Selection of nickel-doped crystals that contain nitrogen by change in volume per atom

The aim is to identify, among 11 nickel-doped crystals that contain nitrogen, a crystal with a change in volume per atom within 0.03 % of -0.50 %. The change in volume per atom is obtained with PBEsol in the unnamed code for a single candidate at a time.

The distance to the site's neighbours of each candidate, known from earlier calculations, is listed in the table below.

| candidate | crystal structure | defect | mean distance to neighbours (Å) |
|---|---|---|---|
| VWN2 | Imm2 | Ni-doped, cell of 32 atoms | 2.2042 |
| WN | WC type | Ni-doped, cell of 36 atoms | 2.2638 |
| AlN | zinc blende | Ni-doped, cell of 54 atoms | 1.9350 |
| TiN | rock salt | Ni-doped, cell of 32 atoms | 2.1181 |
| NbN | WC type | Ni-doped, cell of 36 atoms | 2.3064 |
| BN | wurtzite | Ni-doped, cell of 72 atoms | 1.7917 |
| SiN2 | Pa-3 | Ni-doped, cell of 48 atoms | 1.9220 |
| V2N3 | P-3m1 | Ni-doped, cell of 35 atoms | 2.0965 |
| GaN | zinc blende | Ni-doped, cell of 32 atoms | 1.9357 |
| CuPN2 | I-42d | Ni-doped, cell of 64 atoms | 2.0366 |
| ZrTi2Cr2N5 | R3m | Ni-doped, cell of 40 atoms | 2.1256 |

The choice follows a trend seen in earlier results for nickel-doped crystals that contain nitrogen, in which a larger distance to the site's neighbours mostly goes with a smaller change in volume per atom.

Starting with Ni-doped BN, one obtains a change in volume per atom of 2.00 %.

The value lies above the target. The search therefore turns to Ni-doped NbN, whose distance to the site's neighbours of 2.3064 Å is larger, and obtains -0.75 %.

The last two results, joined by a straight line, suggest a distance to the site's neighbours of about 2.2596 Å. Among the candidates not yet calculated, Ni-doped WN (2.2638 Å) is closest. It gives -0.49 %.

The search thus ends with this crystal, whose value matches the target of -0.50 % within the tolerance.